Adjusting strain along [0001] under uniaxial stress to reach a chosen effective hole mass in MoSe2 (R3m)

The effective hole mass of MoSe2 (R3m) should come to 0.944 mₑ (tolerance 0.008 mₑ). The strain along [0001] under uniaxial stress is varied, and each setting is calculated with LDA (VWN) in FLEUR. Structures used here were first relaxed at the HSE06+D3 level. The available settings are -2, -1, 0, +1 and +2 %, and no others can be run.

The first setting tried is 0 %, which gives 1.010 mₑ.
Too high so far, and one run does not show which way to go. A second run at +2 % gives 1.101 mₑ.
Straight-line estimate: −1.5 %. The run at −1 %, nearest to it, yields 0.984 mₑ.
On a linear estimate the target lies at about −2.0 %. The closest setting that can be run is −2 %: 0.940 mₑ.
This meets the target of 0.944 mₑ. Search ends.